Solving for the biaxial strain in its plane at which Bi2S3 (single layer) reaches a target film height

At which biaxial strain in its plane does the film height of Bi2S3 (single layer) come to 6.299 Å, within 0.010 Å? We answer this with PBEsol calculations in ABINIT 10.8.3. We can run the calculation at 0, +1.2, +2.4 and +3.6 %, and at no other setting.

The first run is at 0 %. It gives 6.577 Å. An extreme setting was tried first. The value there is too high. Only one direction is left open. Setting +1.2 % is run next. It yields 6.500 Å. The linear estimate from the last two runs is about +4.3 %. We run the nearest setting, +3.6 %. The result is 6.303 Å. This is close enough. The search is complete after three runs.